Using RPBE in SIESTA, we determine at which biaxial strain in the (001) plane the effective hole mass of Ta2O5 (Cmmm) comes to 2.180 mₑ, within 0.007 mₑ. Before these calculations, the structures had been relaxed with another method, PBE. The data set covers the settings 0, +1.5, +3 and +4.5 % and no others.

The first run, at 0 %, gives 2.160 mₑ.
Run one used an extreme setting and fell short of the target. With only one direction left to try, +1.5 % came next and gave 2.177 mₑ.
This is within the tolerance, so the search ends here.